# Finding a crystal with a set mean nearest-neighbour distance among crystals of three elements

I search 14 crystals of three elements for a mean nearest-neighbour distance of 2.6086 Å ± 0.0200 Å, calculating one candidate after another with PBE in VASP. Below, I list the known mean atomic mass of every candidate.

| candidate | mean atomic mass (u) |
|---|---|
| VW3Si8 (Immm) | 68.9 |
| In3Ni8Bi (P-6m2) | 85.2 |
| MgSn4O5 (R3m) | 57.9 |
| LaPtBi (half-Heusler) | 181.0 |
| Ga3SbAs2 (Imm2) | 80.1 |
| HfPbO3 (Amm2) | 86.7 |
| MgCoAu (Amm2) | 93.4 |
| Co5NiPd (Cm) | 65.7 |
| NiPd2Si6 (Immm) | 48.9 |
| MnFe2Ge (Heusler) | 59.8 |
| CaNi2As2 (I4/mmm) | 61.5 |
| ZrTa3Si2 (Pmc2_1) | 115.0 |
| Os4Si3Ge (R3) | 114.7 |
| Zn2SO (P-4m2) | 44.7 |

Among crystals of three elements, a higher mean atomic mass has mostly gone with a larger mean nearest-neighbour distance in earlier results. This guides which candidate I try next.

The first candidate is In3Ni8Bi, and its mean nearest-neighbour distance comes out as 2.5418 Å.

Too low. I pick MgCoAu, with a higher mean atomic mass of 93.4 u, and get 2.6039 Å.

That puts it within the tolerance of the target, so this is the crystal sought, found after two runs.